The target is a volume per atom of 11.762 Å³ (within 0.070 Å³) for B2PN (P-6m2). Calculations with PBE+D3(BJ) in Quantum ESPRESSO locate the required pressure. We considered exclusively the values 0, 1, 2 and 4 GPa.

Initially, at 0 GPa, the value is 13.155 Å³. At this stage the result is too high. It is known that pressure lowers the volume per atom. The search therefore moves to 2 GPa, which yields 12.287 Å³.

Linear estimation from the last two points suggests about 3.2 GPa, so 4 GPa is run next, yielding 11.751 Å³. This value is within the tolerance, and the search stops here after three runs.

The table below collects every run reported here, ordered as carried out.

```
pressure (GPa)  volume per atom (Å³)
0                             13.155
2                             12.287
4                             11.751
```